This section follows a search through 16 crystals that contain manganese for a maximum atomic spin moment of 2.4 μB, with a tolerance of 0.1 μB, where each candidate was calculated in turn with r2SCAN in VASP.

The following table gathers the volume per atom of the candidates, taken from earlier calculations.

```
candidate           structure  volume per atom (Å³)
Li7Mn4CoO12                C2                 8.435
KMnH3        cubic perovskite                12.251
LiMn2O4                spinel                 9.431
MnH4Br2O2                C2/m                14.699
BaSrMn2O6               P-6m2                13.145
MnInCo2               Heusler                13.539
MnNiRhGe                F-43m                13.067
Sc2MnFeO6                 R-3                10.684
CaMnO3       cubic perovskite                10.357
Cs2MnS2                  Ibam                33.462
MnGaS2I                  P2/m                24.912
MnBeSe2                 P-4m2                21.161
MnO                 rock salt                11.030
MnFe3Co2                P-3m1                11.726
Mn2AlB2                  Cmmm                 8.895
MnNiPdPt                 P2/m                13.968
```

Earlier results for crystals that contain manganese show that those with a larger volume per atom mostly have a larger maximum atomic spin moment, and this guided the choice of candidates. The first calculation, for Mn2AlB2, gives a maximum atomic spin moment of 0.5 μB. Since the result lies below the target, the next candidate has a larger volume per atom. It is MnBeSe2, at 21.161 Å³, and it gives 4.4 μB. The two most recent results, joined by a straight line, point to a volume per atom near 14.871 Å³, and MnH4Br2O2, with 14.699 Å³ the closest of those left, gives 4.5 μB. Against the expected trend, the result for MnH4Br2O2 lies further from the target, a sign that more than the volume per atom matters. The search proceeds. Since the result lies above the target, the next candidate has a smaller volume per atom. It is CaMnO3, at 10.357 Å³, and it gives 2.7 μB. A linear estimate from the two latest results places the target near a volume per atom of 9.633 Å³, so LiMn2O4, whose volume per atom of 9.431 Å³ is the closest among those remaining, is next. It gives 2.4 μB. This is the crystal that was sought, and the search ends here.